### Adjusting the pressure to set the density of TaWMo2C4 (P3m1)

The aim was to find the pressure that brings the density of TaWMo2C4 (P3m1) to 11.86 g/cm³, within a tolerance of 0.01 g/cm³, on the basis of r2SCAN calculations carried out in VASP. Runs can be carried out only at 0, 1.5, 3 and 4.5 GPa, with no intermediate settings.

A first calculation at 0 GPa gives a value of 11.76 g/cm³.

It is known that pressure raises the density. As the value reached so far is too low, the search moves to the side this points to, where 1.5 GPa gives 11.81 g/cm³.

According to a linear estimate from the last two runs, the target is reached at about 3.0 GPa. At 3 GPa, the closest available setting, we find 11.86 g/cm³.

The result lies close enough to 11.86 g/cm³ to fall within the tolerance, and no further runs are needed.